The search covered 12 crystals that contain zinc, and the aim was a maximum zone-centre phonon frequency without LO shift of 594.6 cm⁻¹, within 20.0 cm⁻¹. The maximum zone-centre phonon frequency without LO shift was obtained for each candidate in turn with SevenNet-l3i5+D3(BJ) in SevenNet 0.13.0.

For each candidate, the bulk modulus was available from previous calculations, as the table shows.

| candidate | structure | bulk modulus (GPa) |
|---|---|---|
| MgZnGe2O6 | Pmc2_1 | 203.4 |
| ZnO | wurtzite | 137.8 |
| MgZnSi2O6 | Pmc2_1 | 256.2 |
| Cs2ZnCdO3 | Pc | 59.9 |
| Zn4Cd3Se3S4 | R3m | 62.3 |
| Mg4ZnO5 | R-3m | 153.7 |
| SrZn3O4 | R-3m | 140.6 |
| ScZnInO4 | R3m | 144.9 |
| ZnInTlO4 | R3m | 128.6 |
| MgZn4CdO6 | Cm | 126.6 |
| ZnHg5S6 | Pm | 57.6 |
| TiZn2PbO6 | R3 | 163.1 |

In choosing among the candidates, use was made of earlier results for crystals that contain zinc: those with a higher bulk modulus had mostly shown a higher maximum zone-centre phonon frequency without LO shift.

The first crystal calculated was TiZn2PbO6. Its maximum zone-centre phonon frequency without LO shift came out at 656.6 cm⁻¹. This was too high, so a crystal with a lower bulk modulus was taken next: SrZn3O4, whose bulk modulus was 140.6 GPa. It gave 509.1 cm⁻¹. By a linear estimate through the last two results, the target lay at a bulk modulus of about 153.6 GPa. Of those not yet calculated, Mg4ZnO5, at 153.7 GPa, came closest. It gave 633.6 cm⁻¹. A straight line through the last two results put the target at a bulk modulus of about 149.6 GPa. Of the candidates left, ScZnInO4 came nearest, at 144.9 GPa, and it gave 602.3 cm⁻¹. The crystal examined last was accordingly the one being looked for.